### Searching over pressure for a target Fermi velocity in CoMo2 (fluorite)

The task is to find the pressure at which CoMo2 (fluorite) has a Fermi velocity of 3.61 ×10⁵ m/s. A result within 0.01 ×10⁵ m/s counts. We use PBEsol in GPAW. The answer must come from the settings we can actually run. Those are 0, 4, 8 and 16 GPa, and only those.

We begin with a run at 0 GPa. It returns 3.33 ×10⁵ m/s. We started at the extreme setting. The value was too low. So we can only move in one direction, and 4 GPa comes next. It gives 3.40 ×10⁵ m/s. A linear estimate gives about 16.0 GPa. We pick 16 GPa, the closest available setting. The run gives 3.61 ×10⁵ m/s. This is close enough to the target of 3.61 ×10⁵ m/s. We stop here.